The question here is at which biaxial strain in the (001) plane the in-plane stress of Fe3Ni5 (Pmm2) reaches 1.7 GPa, within 0.3 GPa, and we answer it with PBE calculations in VASP. We're limited here, because the only settings available for a run are -1, -0.5, +0.5 and +1 %.

The first run is at -1 %, and it comes out at -3.5 GPa. The value so far is too low, and since more stretching needs more tensile stress, the next setting to try is -0.5 %, which gives -1.7 GPa. From the last two runs, a straight line suggests about +0.44 %. So +0.5 % is next, being the nearest we have, and it comes out at 1.7 GPa. So we have hit the target of 1.7 GPa within the tolerance, and it took three runs in total.